Which of 14 crystals of space group Cm has a band gap of 1.8 eV, within 0.1 eV? We calculated the band gap with r2SCAN in VASP, one candidate at a time. The structures used here had been relaxed with PBE.

The known mean atomic mass of every candidate is listed below.

```
candidate     mean atomic mass (u)
Si4GeC5                       24.5
Ga6AsP5                       54.0
Al2Ga2As3P                    56.1
Sc2GeSnTe5                   102.1
NbVW2                        127.9
YSc3Al2N6                     30.1
Hf2SiGeO8                     48.8
Ga3In3Sb4As2                  99.2
Al2In4P3N3                    54.0
Ga2InBN4                      40.1
Al2Ga2InAsP4                  50.7
MnH4BrClO2                    22.9
HfSi5Ge6                      62.9
Cs5AgSe2S                    106.9
```

Among crystals of space group Cm, a higher mean atomic mass mostly goes with a smaller band gap, according to earlier results. This trend guided the search. The first calculation, for Ga2InBN4, gives 1.4 eV. The result falls short of the target. YSc3Al2N6, with its lower mean atomic mass of 30.1 u, gives 1.0 eV. The result for YSc3Al2N6 moved away from the target, against the rule of thumb. The mean atomic mass is not all that counts. To raise the result, we chose MnH4BrClO2, whose mean atomic mass is lower (22.9 u). This gives 3.2 eV. The linear estimate for the mean atomic mass is 27.5 u. Among those left, Si4GeC5 is closest, at 24.5 u. Its value is 1.8 eV. It is therefore the crystal we were looking for. The search took four runs.